# Selection of a crystal by lattice parameter c from crystals of space group I-4m2 that contain ruthenium

Among 8 crystals of space group I-4m2 that contain ruthenium, one with a lattice parameter c of 7.75 Å, within 0.09 Å, was sought. Candidates were calculated one after another with PBE in CP2K 2026.2. For all candidates, the mean atomic mass was known beforehand:

```
candidate  mean atomic mass (u)
ZrPtRuSi2                    89
LaPdRuSn2                   117
TaAl2Ru                      84
HfPtRuSi2                   106
HfPdRuSi2                    88
NbAl2Ru                      62
HfNiRuSi2                    79
TiPtRuSi2                    80
```

The choice of candidates followed a trend seen in earlier results for crystals of space group I-4m2 that contain ruthenium: where the mean atomic mass was higher, the lattice parameter c was mostly larger as well. The search began with ZrPtRuSi2, which gave 9.97 Å. Too high. A lower mean atomic mass was sought, and NbAl2Ru, at 62 u, gave 7.75 Å. It matched 7.75 Å within the tolerance, which identified it as the crystal looked for. The search took two runs.